The task is to find, among 13 crystals that contain gallium, a crystal whose elastic constant C11 is 133.2 GPa within 10.0 GPa. Each candidate is calculated in turn with PBE, using VASP. The following table lists the mean nearest-neighbour distance of the candidates, as found in earlier calculations.

```
candidate,structure,mean nearest-neighbour distance (Å)
GaBi,zinc blende,2.79
Al2GaInN4,P-4m2,1.96
GaIn3P4,P-43m,2.48
ZnGaInTe4,I-4,2.71
Ga2CO,P3m1,1.99
Al2GaN3,P3m1,1.91
YGaP2,P-4m2,2.51
Cs2NaGaF6,Fm-3m,2.24
AlGa2As2P,P3m1,2.43
Al2Ga3InP3N3,P31m,2.10
Al3Ga2AsP4,R3m,2.39
ZnGa2Se4,I-4,2.46
Ga2In3Sb2As3,R3m,2.63
```

In earlier results for crystals that contain gallium, those with a larger mean nearest-neighbour distance have mostly had a lower elastic constant C11, so we choose candidates with this in mind.

Take Al2GaN3 first. Its calculated elastic constant C11 is 375.3 GPa. To bring the value down, we move to YGaP2, whose mean nearest-neighbour distance of 2.51 Å is larger. Its result is 95.0 GPa. From a linear estimate, a mean nearest-neighbour distance of about 2.43 Å should hit the target. Of the remaining crystals, AlGa2As2P is closest at 2.43 Å, and its result is 132.6 GPa. This is the crystal that meets the target of 133.2 GPa, and we stop after three runs.